Dependence of the lattice parameter a of ZnCdTeSe (R3m) on share of Te replaced by S

The share of Te replaced by S is varied until the calculated lattice parameter a of ZnCdTeSe (R3m) comes within 0.010 Å of 4.295 Å. All runs use PBEsol in VASP 6.6.1. The admissible settings for a run are limited to 0, 33.3, 66.7 and 100 %.

At 100 %, the first run yields 4.020 Å. The value from the first run was too low, and that run already used an extreme setting. So the search can only go one way. 66.7 % comes next and gives 4.112 Å. A straight line through the last two runs reaches the target at about 0 %. The nearest available setting, 0 %, gives 4.300 Å. As this is within the tolerance of the target value, no further runs were made. The search required three runs.